The goal is to find the biaxial strain in the (0001) plane at which the mean nearest-neighbour distance of SiSn (P3m1) comes to 2.5716 Å, give or take 0.0020 Å. The tool for this is PBE, run in VASP. The calculations could be run only at -1.5, 0, +1.5 and +3 %.

We start at 0 %. The result is 2.5876 Å. The result is too high. Basic physics says that stretching a crystal usually moves its atoms apart. This makes -1.5 % the sensible next setting. It returns 2.5704 Å. This meets the target closely enough, and the search ends. By interpolation, the value would hit 2.5716 Å exactly at roughly -1.40 %.